We search 12 crystals of space group I-4m2 that contain arsenic for a minimum optical phonon frequency of 36.3 cm⁻¹. The tolerance is 2.0 cm⁻¹. Candidates are calculated one after the other with PET-MAD-S 1.6 in UPET. We already know the mean atomic mass of all candidates. The table shows it.

```
candidate,mean atomic mass (u)
Ga5Sb4As,91.1
Ga5AsN4,48.0
AlGa2As2P,57.9
In5SbAs2P2,90.8
Al2InSb2As,81.2
AlIn2SbAs2,88.0
InB2Sb2As,75.8
Ga2InB2As5,65.0
Al2GaAs2P,50.8
AlGa4As5,68.0
Ga2InBi2As,124.5
In2CuAsS2,72.0
```

For crystals of space group I-4m2 that contain arsenic, mean atomic mass and minimum optical phonon frequency mostly move in opposite directions in earlier results. A higher mean atomic mass therefore suggests a lower minimum optical phonon frequency. We start with Ga5AsN4. It gives 70.3 cm⁻¹. Too high, so a crystal with a higher mean atomic mass is tried: AlIn2SbAs2, at 88.0 u, which gives 46.6 cm⁻¹. This is too high, so a crystal with a higher mean atomic mass is next: Ga5Sb4As, with 91.1 u. It gives 49.5 cm⁻¹. The value for Ga5Sb4As moved away from the target. Thus mean atomic mass is not the only factor. We go on. Since the value is too high, we try Ga2InBi2As. Its mean atomic mass of 124.5 u is higher. The result is 34.4 cm⁻¹. It meets the target within the tolerance. The search ends after four runs.